We search 8 crystals of space group P3m1 for a minimum direct gap of 0.818 eV within 0.060 eV, computing one candidate at a time with PBE+D3(BJ) in CP2K. The following table shows, for each candidate, the mean nearest-neighbour distance that earlier calculations report.

\begin{tabular}{lr}
\hline
candidate & mean nearest-neighbour distance (Å) \\
\hline
Al2GaP3 & 2.361 \\
LaAgSO & 2.414 \\
Cd2TeSe & 2.702 \\
Al2GaAs3 & 2.455 \\
MgZn5Te3Se3 & 2.521 \\
Ga3As2P & 2.415 \\
Al2GaSb3 & 2.667 \\
Al2GaAsP2 & 2.378 \\
\hline
\end{tabular}

We pick candidates with a simple rule that holds for crystals of space group P3m1: a larger mean nearest-neighbour distance usually comes with a smaller minimum direct gap.

For Al2GaSb3, the first candidate, you obtain 0.554 eV.

The result lies below the target. You move to a smaller mean nearest-neighbour distance and pick MgZn5Te3Se3 (2.521 Å), which yields 0.657 eV.

Too low, so you choose Al2GaAs3, whose mean nearest-neighbour distance is smaller at 2.455 Å. The calculation gives 1.117 eV.

None of the untried candidates has a mean nearest-neighbour distance between 2.455 Å and 2.521 Å, the range that the results and the search rule point to. The search therefore ends without a match after three runs. The closest value comes from MgZn5Te3Se3: 0.657 eV.